Goal: find the pressure at which BaNaTiBiO6 (F-43m) has a band gap of 1.212 eV, give or take 0.030 eV. Method: r2SCAN in the unnamed plane-wave code. For this check, the available settings are 0, 3, 6 and 12 GPa, so the answer has to come from one of those.

At 12 GPa the result is 1.815 eV.

First run: an extreme setting, and the value is too high. There is nothing further out in that direction, so the search moves the other way. 6 GPa gives 1.534 eV.

A straight line through the last two runs reaches the target at about −0.9 GPa. The nearest available setting is 0 GPa, which gives 1.228 eV.

That meets the target of 1.212 eV within the tolerance. The search is finished.

Here are all the runs described above, in the order they were made.

| pressure (GPa) | band gap (eV) |
|---|---|
| 12 | 1.815 |
| 6 | 1.534 |
| 0 | 1.228 |